The question is which of 15 crystals that contain arsenic has a density of 11.349 g/cm³, within 0.200 g/cm³. The density is calculated for one candidate at a time with SCAN in VASP.

Each candidate comes with a known mean atomic mass, listed here.

```
candidate   structure  mean atomic mass (u)
AlInAs2          P3m1                  72.9
Ga3AlAs4        Pm-3m                  67.0
Li3As           Fm-3m                  23.9
Al2SbAs          P3m1                  62.7
In4Sb3As         Amm2                 112.4
Ga2In2AsN3         Pm                  60.8
BaRh2As2       I4/mmm                  98.6
In2AsP             Cm                  83.9
GaIn5As6        P-4m2                  91.1
NbPbAsO6         P312                  52.3
Ga2SbAs         P-4m2                  84.0
WAs2           I4/mcm                 111.2
AlInAs2         P-4m2                  72.9
Li6AsP          P-6m2                  18.4
Ca2MgAsN       P4/mmm                  38.7
```

Earlier results for crystals that contain arsenic show that those with a higher mean atomic mass mostly have a higher density, which helps guide the choice of the next candidate.

For the first candidate, In2AsP, the calculated density is 5.187 g/cm³. The result is too low, so a crystal whose mean atomic mass is higher comes next. That is WAs2 (111.2 u), which gives 11.233 g/cm³. This is the crystal we were looking for, so the search stops here.